Of 16 crystals of two elements, I want the one whose minimum direct gap is 1.1 eV, within 0.1 eV. Calculations with HSE06+D3(BJ) in VASP are done for one candidate at a time. Below, the candidates are listed with their mean nearest-neighbour distance, taken from earlier calculations.

| candidate | structure | mean nearest-neighbour distance (Å) |
|---|---|---|
| ZnS | P6_222 | 2.353 |
| CdSe | wurtzite | 2.621 |
| MoO2 | R3m | 2.008 |
| SiO2 | CdI2 type | 1.778 |
| WO2 | R3m | 2.025 |
| H4C5 | P2_1/c | 1.119 |
| Se2C | rutile | 1.684 |
| CdSe | P6_3/mmc | 2.620 |
| InS | R3m | 2.500 |
| TiO2 | R3m | 1.979 |
| HgS | P3_221 | 2.386 |
| SnS2 | P6_3mc | 2.544 |
| CdSe | zinc blende | 2.621 |
| CrO2 | R3m | 1.871 |
| InSe | R3m | 2.622 |
| CS2 | rutile | 1.540 |

Among crystals of two elements, the mean nearest-neighbour distance and the minimum direct gap have mostly moved in opposite directions in earlier results: where the mean nearest-neighbour distance is larger, the minimum direct gap is usually smaller. The search uses this as a guide.

1. Starting with CrO2, the minimum direct gap is 2.1 eV.
2. Too high, so I pick WO2, whose mean nearest-neighbour distance is larger at 2.025 Å. Its result is 2.3 eV.
3. The result for WO2 moved away from the target, against the rule of thumb, so mean nearest-neighbour distance is not all that matters. The search continues. Since the value is too high, a larger mean nearest-neighbour distance is needed. ZnS has 2.353 Å and gives 3.1 eV.
4. The result for ZnS goes against the guide, so mean nearest-neighbour distance cannot be the only factor. The search continues from here. Since the value is too high, a larger mean nearest-neighbour distance is needed. InSe has 2.622 Å and gives 1.1 eV.

So this is the crystal that fits the target of 1.1 eV. The search ends after four runs.